To find a crystal with a mean nearest-neighbour distance of 2.585 Å (within 0.007 Å) among 8 crystals that contain molybdenum, I ran EAM calculations in LAMMPS, one candidate after another.

The table below lists each candidate together with its mean atomic mass, known beforehand.

```
candidate,mean atomic mass (u)
AgPtMo2 (Pmm2),124
AlAgPt2Mo12 (P2/m),105
W3Mo4 (Fmmm),134
Pd5Mo (P-62m),105
Al2CoPtMo12 (Fm-3),91
W6Mo (R-3),171
TaMo6 (Fmmm),108
TaWMo10 (I4/mmm),110
```

Past results for crystals that contain molybdenum show the mean atomic mass and mean nearest-neighbour distance rising together for the most part, with a higher mean atomic mass generally meaning a larger mean nearest-neighbour distance. That shaped the order of the search.

1. The search began with AgPtMo2, giving 2.788 Å.
2. With the result too high, I turned to Al2CoPtMo12, which has a lower mean atomic mass (91 u), and obtained 2.582 Å.

This crystal fits the target, so no further candidates needed checking.